## Adjusting share of In replaced by Ga to reach a set volume per atom for InSb (zinc blende)

Runs with PET-OMat-S in UPET 0.3.1 are used to locate the share of In replaced by Ga at which the volume per atom of InSb (zinc blende) equals 36.47 Å³, within 0.30 Å³. Only the following settings are open for runs: 0, 37.5, 62.5, 87.5 and 100 %.

Starting at 87.5 %, the result is 30.84 Å³.
Too low. One run does not show which way to go, so a second run at 100 %: 30.02 Å³.
A straight line through the last two runs reaches the target at about 2 %. Nearest available setting 0 %: 36.49 Å³.
The target was 36.47 Å³, and this result is within tolerance. Done.